For GaInSb2 (R3m), the question is which pressure gives a volume per atom of 29.59 Å³, to within 0.20 Å³. It is answered with PBE calculations in VASP. No settings other than 0, 1.5, 3 and 6 GPa are available for calculation.

The first run, at 0 GPa, gives 33.27 Å³. Because pressure lowers the volume per atom, a value that is too high points towards 3 GPa. That setting yields 31.19 Å³. From the last two runs, a linear estimate places the target at roughly 5.3 GPa. The run at 6 GPa, the nearest setting, yields 29.66 Å³. That meets the target of 29.59 Å³ within the tolerance, and the search stops after three runs.